# Choice of strain along [100] under uniaxial stress for a target minimum direct gap of HgO (Pnma)

The minimum direct gap of HgO (Pnma) should reach 1.362 eV, within 0.006 eV. The strain along [100] under uniaxial stress needed for this is found by rev-vdW-DF2 calculations in VASP. Runs can be made at -1.5, -0.75, 0, +0.75 and +1.5 % and at no other settings.

At 0 %, the first run yields 1.405 eV. This is too high, and one run does not show which way to go. A second run at -1.5 % gives 1.453 eV.

By linear estimate from the last two runs, the target lies at about +1.34 %. The run at +1.5 %, the nearest setting available, gives 1.350 eV. The results at 0 % and +1.5 % bracket the target. A run at +0.75 %, between them, gives 1.378 eV. With the target of 1.362 eV falling between the results for the neighbouring settings +0.75 % and +1.5 %, and neither within tolerance, the search ends without a match. The best available setting is +1.5 %, giving 1.350 eV. The target would be reached at about +1.18 % on a straight line between the two.